To determine the pressure that gives LiF (rock salt) a band gap of 10.4 eV (within 0.1 eV), I performed calculations with PBEsol in Quantum ESPRESSO. Calculations are available only at the following settings: 0, 3, 6 and 12 GPa.

At 0 GPa, the starting point, the result is 9.1 eV. I began at one end of the range of settings, and the result there was too low. All remaining candidates lie on the opposite side, so the second run uses 6 GPa. It gives 9.8 eV.

A linear estimate from the last two results places the target near 11.1 GPa. I therefore ran at 12 GPa, the closest setting available, which gives 10.4 eV. I thus arrive at 12 GPa, where the value of 10.4 eV satisfies the target of 10.4 eV.